Here, 16 crystals of space group Fm-3m that contain oxygen are candidates. One of them should have a volume per atom of 14.3 Å³, within 0.2 Å³. The candidates are calculated one by one with PET-OMat-S, using UPET 0.3.1. The table below gives the known mean atomic mass of every candidate.

| candidate | mean atomic mass (u) |
|---|---|
| Sr2MnCoO6 | 38.51 |
| Sr2HfTiO6 | 49.76 |
| La2AlFeO6 | 45.66 |
| BaSn2PbO6 | 67.79 |
| Ba2LaNbO6 | 60.25 |
| Ca2TiReO6 | 41.02 |
| Sr2CaMoO6 | 40.73 |
| SrTi2SnO6 | 39.81 |
| TaPb2BiO6 | 90.03 |
| Ba2CaOsO6 | 60.10 |
| Sr2ZnMoO6 | 43.26 |
| Ca2NiMoO6 | 33.08 |
| Cd2CoTeO6 | 50.73 |
| Sr2ZnWO6 | 52.05 |
| Sr2CrReO6 | 50.94 |
| Ba2LaFeO6 | 56.54 |

Earlier results for crystals of space group Fm-3m that contain oxygen show that those with a higher mean atomic mass mostly have a larger volume per atom. This is used to guide the choice. The first choice is Sr2CrReO6, with a result of 12.4 Å³. The result is too low. A higher mean atomic mass is therefore sought. BaSn2PbO6 is chosen (67.79 u), and it gives 14.4 Å³. The crystal sought has therefore been found.